Candidates are taken from 13 films with (010) faces and calculated one by one with CP2K at the PBE level, until one has an electron affinity within 0.20 eV of 4.49 eV. The calculations use structures previously relaxed with PBEsol.

Values of the band gap, known from earlier calculations, are:

```
candidate	crystal structure	film	band gap (eV)
AlGa3As2P2(010)	Cm	7.9 Å	1.15
GeSnTeSe(010)	Cm	4.2 Å	0.70
HfTiO4(010)	P2_1/m	7.7 Å	3.89
Si2Ge3Sn(010)	Cm	6.1 Å, H-capped	1.45
Ta2O5(010)	Pmmn	13.0 Å	0.96
ZrGeO4(010)	Cmmm	6.7 Å	1.80
TiO2(010)	P2_1/c	9.7 Å	1.95
Li2HfO3(010)	C2/c	8.9 Å	3.30
BaSrI2F2(010)	P2_1/m	9.1 Å	4.25
V2O5(010)	Pmmn	17.5 Å	1.06
ZrHfO4(010)	Pmmn	5.4 Å	2.59
Rb2K3Cl5(010)	C2/m	10.7 Å	4.34
Cd5HgTe3Se3(010)	Cm	20.0 Å	0.62
```

Among films with (010) faces, a larger band gap has mostly gone with a smaller electron affinity in earlier results, and the search uses this. The first candidate is Si2Ge3Sn(010). Its electron affinity is 2.96 eV. The value is too low. Cd5HgTe3Se3(010), whose band gap is smaller at 0.62 eV, is calculated next and gives 4.59 eV. This is the crystal being searched for, and the search ends.